To see at which biaxial strain in the plane normal to [001] CsBr (CsCl type) attains a shortest interatomic distance of 3.75 Å, within 0.01 Å, we run a sequence of calculations with PBE in the unnamed code. The calculations are limited to a fixed set of settings, namely -2.33, 0, +2.07 and +4.18 %, and no values in between are available.

A first run at 0 % yields 3.80 Å.

The value so far is too high. Since stretching a crystal usually moves its atoms apart, the next setting should lie on the side this indicates, and so we take -2.33 %, which gives 3.75 Å. This is within the tolerance, and the search is complete after two runs.